## Selecting a crystal by minimum direct gap from among films with (110) faces that contain nitrogen

Which of the 10 films with (110) faces that contain nitrogen has a minimum direct gap of 2.8 eV, to within 0.1 eV? The minimum direct gap is calculated for one candidate at a time with PBE in the unnamed plane-wave code.

For reference, the table below lists the mean nearest-neighbour distance of every candidate, taken from earlier calculations.

| candidate | crystal structure | film | mean nearest-neighbour distance (Å) |
|---|---|---|---|
| In2PN(110) | – | 8 Å, N at the surface | 2.287 |
| Sc3InN4(110) | P4/mmm | 11.4 Å | 2.219 |
| B7P5N2(110) | – | 11 Å, N at the surface | 1.804 |
| NaGe2N3(110) | Cmc2_1 | 10.1 Å | 1.913 |
| NbN(110) | I4_1md | 17.5 Å | 2.186 |
| AlN(110) | zinc blende | 13.9 Å | 1.873 |
| Sc2AlN3(110) | I4/mmm | 11.0 Å | 2.083 |
| Sc4InN5(110) | I4/mmm | 9.1 Å | 2.203 |
| Al2PN(110) | – | 8 Å, N at the surface | 2.032 |
| Y2Sc3N5(110) | I4/mmm | 9.4 Å | 2.237 |

For films with (110) faces that contain nitrogen, earlier calculations indicate that a smaller minimum direct gap mostly accompanies a larger mean nearest-neighbour distance. The candidates are ranked accordingly.

1. The search starts with Al2PN(110). Its minimum direct gap comes out at 0.5 eV.
2. Too low. The next choice is AlN(110), whose mean nearest-neighbour distance of 1.873 Å is smaller, and it yields 2.8 eV.

That matches the target within the tolerance, and the search stops.